Determination of the biaxial strain in the (0001) plane that gives BAs (P6_3/mmc) a specified density

Calculations with LDA in GPAW are used to find the biaxial strain in the (0001) plane that brings the density of BAs (P6_3/mmc) to 4.15 g/cm³ within 0.01 g/cm³. Calculations are available only at the following settings: -1, -0.5, 0, +0.5 and +1 %.

The starting point is 0 %. The result there is 4.07 g/cm³.

At this stage the result is too low. It is known that stretching a crystal usually lowers its density. The search therefore moves to -0.5 %, where the value is 4.11 g/cm³.

From a straight line through the previous two points, the target should be reached at roughly -1.00 %. The next run, at -1 %, gives 4.15 g/cm³.

This meets the tolerance, and the search is complete after three runs.